To find the pressure at which MoSnTe4 (P2_1/m) attains a lattice parameter a of 6.6934 Å, within 0.0080 Å, we performed a series of PBE+D3(BJ) calculations with the unnamed plane-wave code. Since runs are possible only at 0, 1, 2, 3 and 4 GPa, the answer is restricted to these values.

At 0 GPa, the initial run gives 6.7114 Å.

It is known that pressure usually shortens the lattice parameters. As the current result was too high, this pointed to 1 GPa as the next setting, and the run there gave 6.6918 Å. The result is thus within the tolerance, and the search concluded after two runs in total.